# Screening crystals that contain potassium for a given band gap

This search runs through 15 crystals that contain potassium one at a time, calculating the band gap with HSE06 in VASP, until one gives 2.59 eV within 0.20 eV. The geometries had been relaxed with r2SCAN before the present calculations.

The mean atomic mass of every candidate is already known and is listed below.

| candidate | structure | mean atomic mass (u) |
|---|---|---|
| KLaGeO4 | P4/nmm | 44.9 |
| KSnAs | P6_3mc | 77.6 |
| KHf2FeO6 | Amm2 | 54.8 |
| KScHf2O6 | P4/mmm | 53.7 |
| K5Cd2As3 | I4/mmm | 64.5 |
| KLaHf2O6 | P4/mmm | 63.1 |
| KZnP | P6_3/mmc | 45.2 |
| KBaTiNbO6 | F-43m | 41.3 |
| KZn4As3 | P4/mmm | 65.7 |
| KBaNbSnO6 | F-43m | 48.4 |
| KSnSb | P6_3mc | 93.2 |
| KLaMgH6 | P3m1 | 23.2 |
| K2BiSbO4 | C2 | 59.1 |
| KTaO2 | P6_3/mmc | 63.0 |
| KLaTi2O6 | P4/mmm | 37.0 |

The search is guided by earlier results for crystals that contain potassium, in which a higher mean atomic mass mostly came with a smaller band gap. Run 1: KScHf2O6, with a band gap of 3.21 eV. Since the value is above the target, the search moves to a higher mean atomic mass. K2BiSbO4, at 59.1 u, yields 2.69 eV. The search ends with this crystal.